Search over pressure for a target lattice parameter c of SiCO4 (C2)

Runs with PBEsol in VASP were carried out on SiCO4 (C2) to find the pressure that gives a lattice parameter c of 6.6835 Å, within 0.0100 Å. For this question, results can be obtained at 0, 2.5, 5 and 7.5 GPa only.

A first run was made at 0 GPa, giving 6.9718 Å. Because pressure usually shortens the lattice parameters, a value that is too high indicates on which side the next setting should lie. The run is therefore made with 2.5 GPa. It gives 6.8386 Å.

Drawing a straight line through the last two results gives about 5.4 GPa for the target. At 5 GPa, the nearest setting available, 6.7528 Å was found. According to a straight line through the last two points, the target lies at about 7.0 GPa. A run at the nearest setting, 7.5 GPa, yielded 6.6777 Å. This agrees with the target of 6.6835 Å within the tolerance. The search is therefore completed, after four runs.